Using PBEsol in VASP 6.6.1, we determine at which biaxial strain in the (0001) plane the mean nearest-neighbour distance of Cs2O (R-3m) comes to 2.794 Å, within 0.002 Å. For this question, results exist at -3.6, -2.4, -1.2 and 0 % only.

Run one is made at 0 %. It gives 2.821 Å.

Because stretching a crystal usually moves its atoms apart, a result that is too high tells us which side to search on. The next run uses -1.2 % and gives 2.808 Å.

From the last two runs, a linear estimate places the target at roughly -2.5 %. The next run is at -2.4 %, the closest available setting, and yields 2.795 Å.

With 2.795 Å at -2.4 %, the target is met, and we stop after three runs.